The goal is the pressure at which ScAl2GaN4 (P-42m) has a mean nearest-neighbour distance of 1.9079 Å, to within 0.0020 Å. Each run uses PET-MAD-S 1.6 in UPET. The choice of setting is limited to 0, 5, 10 and 15 GPa.

Start at 0 GPa. This gives 1.9390 Å. The value so far is too high. Since pressure usually brings the atoms closer together, the next setting is 10 GPa. It gives 1.9066 Å. This meets the target, 1.9079 Å, within the tolerance. The search took two runs.